To find which of 9 crystals that contain aluminium reaches a formation energy of -2.515 eV/atom (within 0.100 eV/atom), candidates were run one by one with MACE-MPA-0+D3(BJ) in MACE 0.3.16. For each candidate, the mean nearest-neighbour distance is already known from earlier calculations:

\begin{tabular}{lr}
\hline
candidate & mean nearest-neighbour distance (Å) \\
\hline
Al6GaInAs8 (P1) & 2.458 \\
YAl2BiO6 (I-42m) & 2.001 \\
Al3PN2 (Imm2) & 1.977 \\
AlGaIn2S6 (P-6m2) & 2.426 \\
Al6Sb5P (Cm) & 2.526 \\
AlIn7Te2Se3S3 (P3m1) & 2.627 \\
Sc2AlInN4 (P2/m) & 2.171 \\
YAl2InO6 (Cm) & 1.856 \\
Al2GaIn4P7 (R3m) & 2.430 \\
\hline
\end{tabular}

As earlier results for crystals that contain aluminium show, a larger mean nearest-neighbour distance usually means a higher formation energy. Candidates are chosen with this in mind.

1. First up is Al2GaIn4P7, at -0.294 eV/atom.
2. Too high. Moving to a smaller mean nearest-neighbour distance, the next candidate is YAl2InO6 (1.856 Å), which gives -2.958 eV/atom.
3. The next choice follows a straight line through the last two results, which reaches the target at a mean nearest-neighbour distance near 1.951 Å. Nearest remaining is Al3PN2 (1.977 Å), with -1.093 eV/atom.

After three runs, the search ends without a candidate. The guiding rule and the data collected place the required mean nearest-neighbour distance between 1.856 Å and 1.977 Å, and no remaining untried candidate lies there. Closest result: YAl2InO6, with -2.958 eV/atom.